### The electron affinity of films with (11-20) faces that contain tellurium: finding a match to a target

Which of 11 films with (11-20) faces that contain tellurium has an electron affinity of 4.175 eV, within 0.040 eV? The electron affinity is calculated with LDA in Quantum ESPRESSO, one candidate at a time.

The band gap of the candidates, taken from earlier calculations, is listed below.

```
candidate,crystal structure,film,band gap (eV)
Hg3TeS2(11-20),P3m1,6.4 Å,0.715
MgCdTe2(11-20),P3m1,6.8 Å,2.116
Zn5TeSe4(11-20),R3m,4.0 Å,2.339
MnCdTe2(11-20),P-3m1,4.1 Å,0.216
ZnHgTeSe(11-20),R3m,4.2 Å,1.719
HgCdTe2(11-20),P3m1,6.8 Å,1.366
HgZnTe2(11-20),R3m,8.8 Å,1.047
Pb2TeSe(11-20),R-3m,8.8 Å,0.800
Cd5Te4S(11-20),R3m,4.5 Å,1.906
Cd3Te2Se(11-20),P3m1,6.7 Å,1.377
Hg2TeSe(11-20),P3m1,6.6 Å,0.994
```

For films with (11-20) faces that contain tellurium, earlier results link a larger band gap to lower values of electron affinity in most cases, which guides the choice of candidate.

For Cd5Te4S(11-20), the first candidate, the electron affinity is 3.692 eV.

That is too low, so a crystal with a smaller band gap comes next: HgCdTe2(11-20), with 1.366 eV. It gives 4.085 eV.

Too low. Moving to a smaller band gap, the next candidate is HgZnTe2(11-20) (1.047 eV), which yields 4.170 eV.

This crystal is the one looked for, found after three runs.